Among 11 crystals of space group Pbam, one with a band gap on the k-point mesh within 0.1 eV of 1.7 eV is sought. Calculations with PBE+U in VASP are run for one candidate at a time. Gaps under 0.1 eV are given as zero.

Already available for all candidates is the mean atomic mass, given in this table.

```
candidate     mean atomic mass (u)
Eu2Sc2Pt7Si2                139.66
Cr2Al4O9                     23.73
Sr2Cr2O5                     39.91
GdRuC4                       51.06
Y2Ni2O5                      41.69
Y2Al2Co2O9                   32.91
Gd5Cd2Sb6                   133.97
GdLu4In4Pd2                 139.02
MnNiPt2O6                    59.98
Mn2Al4O9                     24.12
CsVOF3                       42.81
```

For crystals of space group Pbam, earlier results suggest that the band gap on the k-point mesh is mostly smaller where the mean atomic mass is higher. Candidates are chosen with this in mind. The search begins with MnNiPt2O6, which gives 0.0 eV. That is too low, so a crystal with a lower mean atomic mass comes next: Mn2Al4O9, with 24.12 u. It gives 0.4 eV. With the result too low, Cr2Al4O9 follows, having a lower mean atomic mass of 23.73 u. It gives 1.7 eV. Here the search is complete. This is the crystal that matches 1.7 eV.